### Finding the pressure that gives Si2Ge3Sn2C (R3m) a chosen volume per atom

Here the pressure serves as the setting to be tuned. The goal is a volume per atom of 21.9 Å³ for Si2Ge3Sn2C (R3m), within 0.1 Å³, as calculated with PBEsol in SIESTA 5.4.2. Each calculation must use one of the settings 0, 1, 2 and 3 GPa. Settings outside this list are not available.

The first run, at 2 GPa, gives 21.6 Å³.

The value obtained so far was too low. It is known that pressure lowers the volume per atom. The next run therefore used 1 GPa, on the side this points to. It gave 21.9 Å³. With this result, the target of 21.9 Å³ is met within the tolerance. The search is complete.